This search aims to identify, among 12 crystals that contain tantalum, one whose density equals 14.3 g/cm³ within 0.3 g/cm³. The density of each candidate is computed individually with PBE in VASP 6.6.1.

For all candidates, the mean atomic mass is available beforehand, as listed below.

| candidate | structure | mean atomic mass (u) |
|---|---|---|
| HfTa3N4 | P4/mmm | 97.2 |
| HfTaC2 | Pm | 95.9 |
| Ta3NbC4 | Pm-3m | 85.5 |
| ScTaSn2O6 | Pmm2 | 55.9 |
| NaTaO3 | P4/mbm | 50.4 |
| Ta2GeC | Immm | 111.6 |
| TiTaSi2 | Pmm2 | 71.2 |
| Ta2NbVO8 | Cmm2 | 52.8 |
| Hf2Ta | P-3m1 | 179.3 |
| TaCo3Ni3Mo | Pm | 78.7 |
| Ta2NbN3 | Pmc2_1 | 82.8 |
| BaCaTa2O6 | I-42m | 63.5 |

Earlier results for crystals that contain tantalum show that those with a higher mean atomic mass mostly have a higher density. This guides the choice of candidates. The first candidate is NaTaO3, with a calculated density of 6.8 g/cm³. Since the value falls short of the target, the next candidate should have a higher mean atomic mass. The calculation for Ta2GeC, whose mean atomic mass is 111.6 u, gives 12.1 g/cm³. As the value is too low, a candidate with a higher mean atomic mass is selected, namely Hf2Ta, with 179.3 u. Its result is 14.2 g/cm³. This satisfies the tolerance, so the crystal is the one sought. The search required three runs in total.